### On the strain along [11-20] under uniaxial stress required for a target transverse strain in CeIr3 (R-3m)

The aim is to find the strain along [11-20] under uniaxial stress that brings the transverse strain of CeIr3 (R-3m) to 0.6 % within 0.1 %, using PET-OMat-S calculations performed in UPET 0.3.1. The available runs are restricted to the settings -1.6, -0.8, +0.8 and +1.6 %.

At +1.6 %, the first run yields −0.6 %. The last value was too low. Because a crystal that is stretched in one direction usually shrinks across it, the search continued at −0.8 %, where the value is 0.3 %. From the last two runs, a linear estimate puts the target at approximately −1.60 %. The next run is therefore at −1.6 %, the nearest setting available, and gives 0.6 %. This lies within the tolerance, and the search is complete after three runs.